Find the biaxial strain in the (001) plane that brings the mean nearest-neighbour distance of Lu2CdS4 (spinel) to 2.6041 Å within 0.0010 Å. Calculations use MACE-MPA-0 in MACE. Restrict the search to -1.6, -0.8, 0, +0.8 and +1.6 %, since these are the only settings at which runs can be carried out.

A first calculation at 0 % yields 2.6138 Å. So far the result is too high, and stretching a crystal usually moves its atoms apart. This points to −0.8 %, where we obtain 2.6071 Å. Since the last step did not go far enough, −1.6 % is tried next, giving 2.6009 Å. The target of 2.6041 Å falls between the results for −1.6 % and −0.8 %, which are adjacent settings, yet neither result is within the tolerance. We therefore report the closest, −0.8 %, at 2.6071 Å. Linear interpolation between the two places the target at roughly −1.19 %.

The following table sets out each run in turn, in the order in which the calculations were made.

| strain (%) | mean nearest-neighbour distance (Å) |
|---|---|
| 0 | 2.6138 |
| −0.8 | 2.6071 |
| −1.6 | 2.6009 |